**Finding the biaxial strain in the (001) plane that gives CdPbTe2 (C2/m) the wanted mean nearest-neighbour distance**

Using PBE in GPAW 26.7.0, we look for the biaxial strain in the (001) plane at which CdPbTe2 (C2/m) has a mean nearest-neighbour distance of 3.1111 Å, give or take 0.0020 Å. The settings we can compute are limited to -1.5, -1, -0.5 and 0 %.

At 0 %, the first run gives 3.1214 Å. With the value too high at this point, the physics helps: stretching a crystal usually moves its atoms apart. Following that, the next setting is −1 %, which gave 3.1002 Å. From a straight line through the two latest points, the target should lie near −0.49 %. At −0.5 %, the nearest available setting, we get 3.1105 Å. This is close enough to the target of 3.1111 Å, and the search ends after three runs.